Calculations with the unnamed code at the r2SCAN+rVV10 level were carried out candidate by candidate to find which of 8 crystals of three elements has a maximum zone-centre phonon frequency without LO shift of 392.51 cm⁻¹ within 9.00 cm⁻¹.

The mean nearest-neighbour distance of each candidate is known from earlier calculations and is listed in the following table.

```
candidate  structure  mean nearest-neighbour distance (Å)
Ca4Sb2O       I4/mmm                               2.6710
K5AgSe3        P-62m                               2.9692
Lu2Pb2O7        C2/m                               2.0728
TiSnS4         P-3m1                               2.4970
ZrGeTe        P4/nmm                               2.8622
Ca4P2O        I4/mmm                               2.5170
Sn3TeSe5          R3                               2.7329
WTeS             R3m                               2.5235
```

The choice among the candidates is guided by earlier results for crystals of three elements, in which a larger mean nearest-neighbour distance mostly came with a lower maximum zone-centre phonon frequency without LO shift.

1. A first calculation for Lu2Pb2O7 gives 812.91 cm⁻¹.
2. With the result above the target, we turned to Ca4Sb2O, whose mean nearest-neighbour distance of 2.6710 Å is larger, and found 353.46 cm⁻¹.
3. On a linear estimate from the two most recent results, the target corresponds to a mean nearest-neighbour distance near 2.6202 Å. The closest remaining candidate is WTeS, at 2.5235 Å. Its result is 397.18 cm⁻¹.

As this value agrees with 392.51 cm⁻¹ within the tolerance, this is the crystal sought, and the search ends here.